Adjusting shear strain between [100] and [001] to reach a chosen minimum optical phonon frequency in WSi2 (I4/mmm)

Using the unnamed code with r2SCAN, the search determines the shear strain between [100] and [001] at which the minimum optical phonon frequency of WSi2 (I4/mmm) equals 263.14 cm⁻¹, within a tolerance of 0.60 cm⁻¹. No runs can be made between the listed settings, which are 0, +1.8, +3.6 and +5.4 %.

At 0 %, the starting point, the result is 265.20 cm⁻¹. With the starting setting at the edge of what is available and its result above the target, the search can only proceed in one direction. It moves to +3.6 %, where the calculation returns 258.93 cm⁻¹.

The linear estimate from the last two runs is about +1.2 %. Taking the nearest available setting, +1.8 %, the calculation gives 263.54 cm⁻¹. Since the result falls inside the tolerance, the search is complete after three runs.

The table below lists every run described above, in the order in which it was made.

| strain (%) | min. optical phonon at Γ (cm⁻¹) |
|---|---|
| 0 | 265.20 |
| 3.6 | 258.93 |
| 1.8 | 263.54 |